The aim is to identify, among 12 crystals of four elements, a crystal whose band gap is 3.757 eV to within 0.100 eV. Candidates are calculated one after another with PBEsol using VASP 6.6.1. Prior to these calculations, all structures had been relaxed using PBE. The following table gives the known mean atomic mass for all candidates.

| candidate | structure | mean atomic mass (u) |
|---|---|---|
| WMoSi2Ge2 | P4mm | 80.2 |
| Hf2Si3GeN8 | Cm | 44.7 |
| Zr2HfGeO8 | Imm2 | 46.8 |
| La2TiFeO6 | P4/mmm | 47.8 |
| LaLuAl2O6 | P4/mmm | 46.4 |
| SnPb4Te4Se | Imm2 | 153.7 |
| YAl2InN4 | P-42m | 39.2 |
| GaInCu2Se4 | I-4 | 78.4 |
| YSc4InN6 | C2 | 39.0 |
| MnZnPI | Cm | 69.5 |
| Y2MgZrO6 | P2_1/c | 38.9 |
| Mn2Pt3Ir3B2 | P4mm | 129.3 |

Among crystals of four elements, a higher mean atomic mass has mostly gone with a smaller band gap in earlier results, and the search uses this as a guide.

1. Calculated first, WMoSi2Ge2 has a band gap of 0.000 eV.
2. Since the result is below target, Y2MgZrO6 is chosen for its lower mean atomic mass of 38.9 u. It gives 3.803 eV.

The search therefore ends with this crystal, having required two runs in total.